This section records a search among 10 crystals of space group Ama2 for one with a formation energy of -1.1082 eV/atom, with a tolerance of 0.0400 eV/atom. Candidates are calculated one after another with PBEsol using VASP.

Previous calculations give the mean nearest-neighbour distance for each of the candidates. These values are set out in the table that follows.

```
candidate    mean nearest-neighbour distance (Å)
ZrZnCu2Se4                                  2.40
ZnAg2SnTe4                                  2.67
ZnCuAgSnTe4                                 2.60
CdCu2SiTe4                                  2.58
CdCu2SnTe4                                  2.62
NbV2Pt                                      2.50
LaZnCo2Ni2                                  2.49
AlInAg2Se4                                  2.46
SiO2                                        1.62
CdCu2GeTe4                                  2.60
```

Among crystals of space group Ama2, a larger mean nearest-neighbour distance has mostly gone with a higher formation energy in earlier results, and the choice of candidates is guided by this.

The search starts with CdCu2GeTe4, which gives -0.1134 eV/atom. This is too high, so the next candidate has a smaller mean nearest-neighbour distance: ZrZnCu2Se4, with 2.40 Å. It gives -0.6251 eV/atom. Since the result exceeds the target, SiO2 is chosen next for its smaller mean nearest-neighbour distance of 1.62 Å. Its value is -2.8851 eV/atom. The search was closed after three runs without a match. On the results so far and the rule guiding the search, the crystal sought should have a mean nearest-neighbour distance between 1.62 Å and 2.40 Å, yet none of the untried candidates falls within that interval. The closest value found was that of ZrZnCu2Se4, at -0.6251 eV/atom.